Pressure as a means of setting the volume per atom of Cu3SbP (P-6m2)

For Cu3SbP (P-6m2), the pressure is sought that yields a volume per atom of 16.790 Å³, with a tolerance of 0.100 Å³. Answers are obtained from PBEsol calculations carried out with GPAW 26.7.0. Calculations could be carried out only at 0, 5, 10 and 15 GPa.

At 15 GPa, the first result is 16.227 Å³. The value obtained so far is too low. Since pressure lowers the volume per atom, the next run used 5 GPa, which gave 17.511 Å³.

A linear estimate based on the last two runs places the target near 10.6 GPa. The closest available setting is 10 GPa, which yields 16.804 Å³. The result agrees with the target of 16.790 Å³ within the tolerance, which concludes the search.